For In4Sb3P (P-43m), we look for the strain along [110] under uniaxial stress at which the transverse strain equals 0.224 % within 0.040 %. Each run uses LDA in the unnamed code. We can run the calculation only at -1.5, -0.75, +0.75 and +1.5 %.

We begin at +1.5 % and obtain −0.453 %. So far the value is too low. Given that a crystal that is stretched in one direction usually shrinks across it, the search turns to −0.75 %, where the calculation yields 0.235 %. This meets the target 0.224 % within the tolerance and ends the search after two runs.